**Locating the biaxial strain in the (10-10) plane at which Si5GeC6 (P31m) reaches the wanted mean nearest-neighbour distance**

At which biaxial strain in the (10-10) plane does the mean nearest-neighbour distance of Si5GeC6 (P31m) come to 1.9060 Å, within 0.0006 Å? We answer this with PET-OMat-S runs in UPET 0.3.1. The setup allows runs at -0.5, 0, +0.5 and +1 % and at no other settings.

We start at 0 % and get 1.9008 Å. The value so far is too low. Since stretching a crystal usually moves its atoms apart, the next run moves to +1 %, which gives 1.9074 Å. Since the results at 0 % and +1 % bracket the target, we try +0.5 %, which lies in between, and get 1.9043 Å. Between the neighbouring settings +0.5 % and +1 %, the result passes 1.9060 Å, but neither run lands within the tolerance. The closest setting is +1 % with 1.9074 Å. A linear estimate places the target at roughly +0.77 %.